Calculations with PBE, performed in GPAW 26.7.0 for one candidate at a time, are used to find which of 14 films with (11-20) faces has an electron affinity of 3.0 eV to within 0.1 eV. The table below lists the band gap of the candidates, taken from earlier calculations.

```
candidate,crystal structure,film,band gap (eV)
GeTe(11-20),R3m,8.4 Å,0.69
In2SbAs(11-20),R3m,9.1 Å,0.67
Li2ICl(11-20),R-3m,6.0 Å,3.50
ScGaO3(11-20),R3c,7.8 Å,2.66
LiHF2(11-20),R-3m,6.1 Å,7.57
In2Te3(11-20),R-3m,4.3 Å,1.14
Cs2O(11-20),R-3m,6.4 Å,0.62
SrCaBr4(11-20),R-3m,10.4 Å,3.73
Pb3SeS2(11-20),P-3m1,8.6 Å,1.31
AgBiS2(11-20),R-3m,8.1 Å,1.00
ZnGeN2(11-20),P3m1,6.4 Å,0.41
AlN(11-20),wurtzite,7.8 Å,2.69
Mg2ZnCdS4(11-20),P3m1,6.0 Å,2.62
LiGaSe2(11-20),R3m,16.2 Å,0.69
```

In earlier results for films with (11-20) faces, the crystals with a larger band gap mostly have a smaller electron affinity. The search makes use of this.

The first calculation, for LiHF2(11-20), gives 0.9 eV.

As the result falls short of the target, the next candidate should have a smaller band gap. Li2ICl(11-20), at 3.50 eV, is chosen and yields 2.3 eV.

A linear estimate from the two latest results gives a band gap of approximately 1.46 eV. Of the candidates not yet calculated, Pb3SeS2(11-20) lies nearest at 1.31 eV, and it yields 3.4 eV.

Drawing a straight line through the two most recent results, one expects the target at a band gap of roughly 2.11 eV. Among those left, Mg2ZnCdS4(11-20) (2.62 eV) is nearest, and its result is 3.6 eV.

The result for Mg2ZnCdS4(11-20) moved away from the target, contrary to the rule of thumb. The band gap is evidently not the only factor, and the search continues. As the result exceeds the target, the next candidate should have a larger band gap. AlN(11-20), at 2.69 eV, is chosen and yields 2.9 eV.

This result matches the target within the tolerance, so the crystal is the one being looked for. The search required five runs.